Setting the in-plane stress of Ga3In2As5 (R3m) by way of the biaxial strain in the (0001) plane

The target for Ga3In2As5 (R3m) is an in-plane stress of -1.137 GPa, within 0.200 GPa. The setting to find is the biaxial strain in the (0001) plane, and GFN1-xTB calculations in tblite 0.8.0 are used for it. Calculations can be done at -2, -1, +1 and +2 % and at no other setting.

At -2 %, the result is -2.152 GPa. We are too low at the moment. Since more stretching needs more tensile stress, +1 % is the sensible next step. It comes out at 0.969 GPa. A straight line through the last two runs reaches the target at about -1.0 %. The nearest available setting is -1 %, which gives -1.032 GPa. This meets the target, and we stop.